## The biaxial strain in the (001) plane that gives Cu (fcc) a chosen mean nearest-neighbour distance

The target is a mean nearest-neighbour distance of 2.5137 Å for Cu (fcc), within 0.0007 Å. The setting to vary is biaxial strain in the (001) plane. Each run uses r2SCAN in the unnamed plane-wave code. The settings at which a calculation may be performed are restricted to 0, +0.75, +1.5 and +2.25 %.

The search begins at 0 %. There the value is 2.5285 Å. The first value was too high. It came from a setting at the end of the range. Every other setting lies on the same side. We try +0.75 % and get 2.5235 Å.

Draw a straight line through the last two results. It meets the target near +2.22 %. The closest setting is +2.25 %, which gives 2.5139 Å. The target is met within the tolerance. That ends the search after three runs.